Which of 11 crystals that contain gallium has an elastic constant C13 of 81.82 GPa, within 4.00 GPa? Candidates are calculated one at a time, using SevenNet-l3i5 in SevenNet. Known values of the formation energy, from earlier calculations, are as follows:

```
candidate,formation energy (eV/atom)
YAl2GaO6 (R3),-2.78
AlGaInSb3 (P3m1),-0.13
Ga3InCu4O8 (P-3m1),-1.25
GaAgO2 (R-3m),-1.24
AlGaCdTe4 (I-4),-0.44
GaHg2 (P-62m),0.07
Lu3GaO6 (R-3),-3.23
GaInAs2 (P3m1),-0.26
Sc3Al4GaO12 (R3),-3.01
AlGaIn2Sb4 (R3m),-0.12
GaIn4As5 (R3m),-0.24
```

Among crystals that contain gallium, a higher formation energy mostly goes with a lower elastic constant C13. Earlier results show this. The choice of candidate follows it.

The search starts with Ga3InCu4O8. The result is 108.72 GPa. The result is too high. Next is AlGaCdTe4, with a higher formation energy (−0.44 eV/atom). It gives 21.10 GPa. Linear estimate for the formation energy: about −1.00 eV/atom. Nearest remaining candidate: GaAgO2, at −1.24 eV/atom. Result: 80.80 GPa. This crystal fits the requirement. No further candidates are needed.